A survey of crystals of space group P-43m that contain arsenic for a prescribed elastic constant C12

To find a crystal with an elastic constant C12 of 43 GPa, within 1 GPa, among 13 crystals of space group P-43m that contain arsenic, the candidates are calculated successively with MACE-MPA-0 in MACE.

For each candidate, the mean nearest-neighbour distance has been determined in earlier calculations. These values are collected below.

| candidate | mean nearest-neighbour distance (Å) |
|---|---|
| Y2Mg3As4 | 2.7506 |
| Ga3BAs4 | 2.2912 |
| Al4SbAs3 | 2.5075 |
| In4SbAs3 | 2.7172 |
| Ga3AlAs4 | 2.4783 |
| In4As3N | 2.4043 |
| Al4As3P | 2.4253 |
| Mg3Pd3As4 | 2.5711 |
| Mg3Ni3As4 | 2.4620 |
| In4Sb3As | 2.7714 |
| Mg4Cu4AsP3 | 2.5218 |
| Nb2Cd3As4 | 2.6027 |
| Mg3Cu3As4 | 2.5189 |

Among crystals of space group P-43m that contain arsenic, a larger mean nearest-neighbour distance has in earlier results mostly gone together with a lower elastic constant C12. The search draws on this tendency. Al4As3P is calculated first and gives 72 GPa. To lower the result, the search moves to a larger mean nearest-neighbour distance, selecting Y2Mg3As4 (2.7506 Å). The value obtained is 38 GPa. A straight line through the preceding two results meets the target at a mean nearest-neighbour distance of approximately 2.7028 Å. The candidate closest to this is In4SbAs3, with 2.7172 Å, and it yields 41 GPa. This result is too low, so a crystal with a smaller mean nearest-neighbour distance is taken next: Nb2Cd3As4, with a mean nearest-neighbour distance of 2.6027 Å. It gives 47 GPa. The search concluded without a result after four runs. Taken together with the guiding criterion, the computed values indicate a mean nearest-neighbour distance between 2.6027 Å and 2.7172 Å for the sought crystal, but no untried candidate lies within that range. Of the crystals studied, In4SbAs3 came nearest, with 41 GPa.